I looked for the pressure that brings the lattice parameter b of SiGe (Cm) to 3.86 Å, within 0.01 Å, using PET-MAD-S 1.6 in UPET 0.3.1 and trying one setting after another. I should add that I can only run the calculations at 0, 1, 2 and 3 GPa and at nothing in between.

The first setting was 0 GPa, with a result of 3.92 Å. Since the value was too high and pressure usually shortens the lattice parameters, the sensible next step was 1 GPa. It gave 3.90 Å. A linear estimate from the last two runs gives roughly 3.0 GPa, and since 3 GPa is the nearest available setting, I ran that and obtained 3.87 Å. Since this lies within the tolerance, the search was complete after three runs.